**Selection from crystals of four elements by longitudinal speed of sound**

The longitudinal speed of sound is calculated with PET-OMat-S in UPET for one candidate at a time, until one of 13 crystals of four elements gives 4.645 km/s within 0.100 km/s.

For each candidate, the volume per atom from previous calculations is shown in the table below.

\begin{tabular}{lrr}
\hline
candidate & structure & volume per atom (Å³) \\
\hline
GeSnPbC & Pmm2 & 24.5 \\
ZrNiPt2Si4 & Pm & 15.6 \\
Hf2TiCrN4 & P-3m1 & 10.9 \\
Li4P3C2N & Amm2 & 20.8 \\
TiTa8AlC6 & P-6m2 & 13.1 \\
FeNi2TeO6 & R3 & 11.0 \\
Mn2ZnCd3O6 & Cm & 15.2 \\
Ta2NbCN2 & P-6m2 & 11.2 \\
MnFe2Ni5Ir4 & Pmmm & 12.4 \\
Ga6Sb3As2P & Pm & 26.3 \\
Mn2Cd4Se3S3 & P3m1 & 26.6 \\
K4NiPdAs4 & C2/m & 28.3 \\
Ni2Cu3AgSn2 & Pmm2 & 14.7 \\
\hline
\end{tabular}

Among crystals of four elements, a larger volume per atom has mostly been found together with a lower longitudinal speed of sound in earlier calculations, and the search is guided accordingly. For MnFe2Ni5Ir4, the first candidate, the longitudinal speed of sound comes out as 4.896 km/s. Too high. A larger volume per atom is chosen next, that of TiTa8AlC6 (13.1 Å³), which yields 5.466 km/s. The value for TiTa8AlC6 departs from the target despite the rule of thumb, indicating that the volume per atom is not decisive by itself. The search proceeds. Since the value is too high, ZrNiPt2Si4 is calculated next for its larger volume per atom of 15.6 Å³. The result is 4.620 km/s. With three runs made in total, this crystal is identified as the one sought.